At what pressure does the band gap of GaN (wurtzite) come to 3.379 eV (within 0.010 eV)? To find out, we ran G0W0@PBE calculations in VASP. Before these calculations, all structures were relaxed with PBEsol. The available settings are 0, 2.5, 5 and 7.5 GPa, and no others can be run.

At 0 GPa, the first calculation gives 3.130 eV. With the first run at one end of the range and its value too low, the remaining choices all lie on one side. Running 2.5 GPa gives 3.237 eV. The last two runs, joined by a straight line, point to about 5.8 GPa. So we take 5 GPa, the closest available setting, which gives 3.277 eV. The step helped but did not get us there, so we push on to 7.5 GPa, which gives 3.385 eV. This is close enough to the target of 3.379 eV, which ends the search after four runs. An interpolation between the runs puts exactly 3.379 eV at roughly 7.36 GPa.